We want to find the biaxial strain in the (0001) plane at which WMoTe2Se2 (P-6m2) has a volume per atom of 21.119 Å³, allowing 0.040 Å³ either way. Each run is a calculation with PBE+D3(BJ) in VASP. Runs are available at -2.25, -1.5, -0.75 and 0 % and at no other settings.

To begin, we try 0 %. The result is 21.876 Å³.

The result is too high, and stretching a crystal usually gives it more volume. Following that, we choose -0.75 % for the next run and obtain 21.618 Å³.

A straight line through the last two runs reaches the target at about -2.20 %. The nearest available setting is -2.25 %, which gives 21.107 Å³.

This result is close enough to the target, so the search stops after three runs.